### Screening crystals of space group R3c for a given mean nearest-neighbour distance

Which of 15 crystals of space group R3c has a mean nearest-neighbour distance of 1.9004 Å, within 0.0200 Å? The mean nearest-neighbour distance is calculated with PBE in CP2K, one candidate at a time.

The known mean atomic masses of the candidates are listed below.

| candidate | mean atomic mass (u) |
|---|---|
| LiTaO3 | 47.18 |
| TiVO3 | 29.36 |
| AlBiO3 | 56.79 |
| LiNbO3 | 29.57 |
| LuAlO3 | 49.99 |
| GaInS3 | 56.14 |
| AlBiSe3 | 94.58 |
| HfZnO3 | 58.37 |
| MgSiO3 | 20.08 |
| MnSnO3 | 44.33 |
| MgTiO3 | 24.03 |
| BiFeO3 | 62.56 |
| ScInO3 | 41.55 |
| NaTaO3 | 50.39 |
| ScBiO3 | 60.39 |

Earlier results for crystals of space group R3c link mean atomic mass and mean nearest-neighbour distance: where the mean atomic mass is higher, the mean nearest-neighbour distance is mostly larger. This rule guides the search.

Calculated first, TiVO3 gives a mean nearest-neighbour distance of 1.9711 Å. That lies above the target. Choosing a lower mean atomic mass leads to MgTiO3, at 24.03 u, which gives 1.9019 Å. This crystal meets the target within the tolerance, which ends the search.